The volume per atom of Hf3Se5S (P3m1) is to be brought to 23.1 Å³, within 0.1 Å³, by choosing the pressure. The calculations use VASP with PBE+D3(BJ). Calculations can be done at 0, 1, 2 and 4 GPa and at no other setting.

At 4 GPa, the first run gives 21.8 Å³. It is known that pressure lowers the volume per atom. With the current value too low, the search continues at 1 GPa, which yields 23.1 Å³. With this value the target of 23.1 Å³ is met, and no further run is needed.